The task is to locate the strain along [0001] under uniaxial stress for which the transverse strain of Al3AsP2 (P3m1) equals 0.448 %, with a tolerance of 0.040 %. All runs use SevenNet-0 in SevenNet. Calculations are available only at -1.5, -0.75, +0.75 and +1.5 %, so the question can be answered only for these settings.

For the first run, at +1.5 %, the value obtained is -0.408 %. Given that a crystal that is stretched in one direction usually shrinks across it, and that the present value is too low, the setting +0.75 % follows. Its result is -0.206 %. From a straight line through the latest two points, the target is expected at about -1.68 %. The next run therefore uses -1.5 %, the closest available setting, and yields 0.421 %. That value is acceptable, and the search is complete.